Selecting among crystals that contain phosphorus a crystal with a chosen band gap

In this example we ask which of 13 crystals that contain phosphorus has a band gap of 0.88 eV, within 0.07 eV. The band gap is calculated for one candidate at a time, using r2SCAN+D3(BJ) in VASP. These calculations start from crystal structures that had been relaxed with PBEsol.

To guide the search we use the mean atomic mass, which is known for each candidate and shown in the following table.

\begin{tabular}{lrr}
\hline
candidate & structure & mean atomic mass (u) \\
\hline
GaInAsP & I2\_12\_12\_1 & 72.61 \\
Ga5As4P & R3m & 67.93 \\
BaGaCuP2 & I-4m2 & 66.51 \\
In2BiP & P4mm & 117.40 \\
GaInAsP & R3m & 72.61 \\
In2PN & R-3m & 68.66 \\
In4SbAs2P & Pm & 95.23 \\
Ga2In3As2P3 & Imm2 & 72.67 \\
Ga3AsP2 & P3m1 & 57.67 \\
Mg5ZnBiAsP2 & Amm2 & 53.28 \\
ZnHg5BiAsP2 & Amm2 & 141.42 \\
Al3AsP2 & P3m1 & 36.30 \\
AlInSbP & P3m1 & 73.63 \\
\hline
\end{tabular}

Earlier results for crystals that contain phosphorus show that those with a higher mean atomic mass mostly have a smaller band gap. We use this trend to guide our choice.

We begin with Ga5As4P. Its band gap comes out as 1.15 eV. This is too high, so we next choose a crystal with a higher mean atomic mass: AlInSbP, whose mean atomic mass is 73.63 u. It gives 0.45 eV. Since the value is too low, the next candidate should have a lower mean atomic mass. We take GaInAsP (I2_12_12_1) (72.61 u) and find 0.89 eV. Its value matches the target of 0.88 eV within the tolerance, so this crystal is the one we sought.